We search 9 crystals of space group Fm-3m for one with a maximum zone-centre phonon frequency without LO shift of 375 cm⁻¹, within 20 cm⁻¹, and calculate each candidate in turn with PBE in VASP 6.6.1.

Previous calculations supply the volume per atom for all candidates. We list them here.

```
candidate	volume per atom (Å³)
Cs2InAgCl6	30.23
Li3As	14.40
AlPb2BiO6	13.25
Cs2NaLuCl6	31.72
FeNi6Pt	11.71
LaAu3	22.71
NaLaSn2O6	13.51
K2InAuBr6	33.77
Rb2WCl6	29.48
```

We choose candidates using a trend from earlier results for crystals of space group Fm-3m: where the volume per atom is larger, the maximum zone-centre phonon frequency without LO shift is mostly lower.

We begin with LaAu3 and obtain a maximum zone-centre phonon frequency without LO shift of 118 cm⁻¹. The result is too low. Next comes AlPb2BiO6, whose volume per atom is smaller at 13.25 Å³, and it yields 681 cm⁻¹. We need a lower result, so we take Li3As, with a larger volume per atom of 14.40 Å³. The calculation gives 373 cm⁻¹. The search therefore ends with this crystal as the one we are looking for.